Matching a desired mean nearest-neighbour distance within crystals that contain hafnium

To find which of 11 crystals that contain hafnium has a mean nearest-neighbour distance of 2.858 Å within 0.030 Å, calculations with PBE in the unnamed plane-wave code were carried out candidate by candidate.

Each candidate's mean atomic mass, known beforehand, is shown below.

```
candidate,structure,mean atomic mass (u)
HfWO4,Pc,71.05
Hf5NbCN5,P3m1,88.95
HfTi2PbO6,R32,57.74
HfGeO4,P2_1/c,52.52
HfVN2,Pmma,64.36
Hf2TiVN4,P2/m,63.98
HfNb2WO8,C2/m,56.34
ZrHfO4,I4_1md,55.62
Ba2HfMnO6,P4/mmm,60.41
HfSi,NiAs type,103.29
HfMn,WC type,116.71
```

In the search, use was made of the tendency, seen in earlier results for crystals that contain hafnium, of a higher mean atomic mass to go mostly with a larger mean nearest-neighbour distance.

The search was begun with HfNb2WO8, for which 2.027 Å was obtained. A crystal with a higher mean atomic mass was needed after this low value, and HfMn, at 116.71 u, was calculated, giving 2.860 Å. This crystal was therefore identified as the one sought, after two runs.